# Thickness of a film with (110) faces as a means of setting the mean nearest-neighbour distance of HfC (zinc blende)

This study identifies, by calculation, the thickness of a film with (110) faces required for the mean nearest-neighbour distance of HfC (zinc blende) to equal 2.132 Å within 0.004 Å. All runs use PET-OMAD-S as implemented in UPET. The search is restricted to the discrete settings 3.5, 7.1, 10.6 and 14.1 Å.

Starting at 10.6 Å, we obtain 2.123 Å. This falls short of the target, and a single run does not indicate the direction of change, so a second run is performed at 7.1 Å, giving 2.105 Å.

As the last step went the wrong way, a run on the other side, at 14.1 Å, is made. This yields 2.133 Å. As this matches 2.132 Å within the tolerance, the procedure is complete after three runs.